# Minimum direct gap of ZnGeN2 (Pna2_1) as a function of strain along [001] under uniaxial stress

Which strain along [001] under uniaxial stress brings the minimum direct gap of ZnGeN2 (Pna2_1) to 2.043 eV? We accept results within 0.010 eV. Each run is done with SIESTA 5.4.2 at the PBEsol+D3(BJ) level. The crystal structures were relaxed beforehand with r2SCAN. Only the settings -1, 0, +1 and +2 % are available for runs.

Starting point: 0 %. This gives 1.962 eV. We are below the target. With one point the direction is unclear, so the next run is at -1 %. It yields 2.039 eV. This value is close enough to the target of 2.043 eV. The search took two runs.